The task is to find a pressure for Si6GeSn (P-42m). At that pressure, the lattice parameter c should be 5.60 Å, within 0.01 Å. Calculations with PBEsol in VASP 6.6.1 answer this. The settings at which a calculation may be performed are restricted to 0, 1.5, 3 and 6 GPa.

The search begins at 1.5 GPa. There the value is 5.57 Å. So far the result was too low. It is known that pressure usually shortens the lattice parameters. That pointed to 0 GPa as the next setting. The run gave 5.60 Å. The target is met within the tolerance. That ends the search after two runs.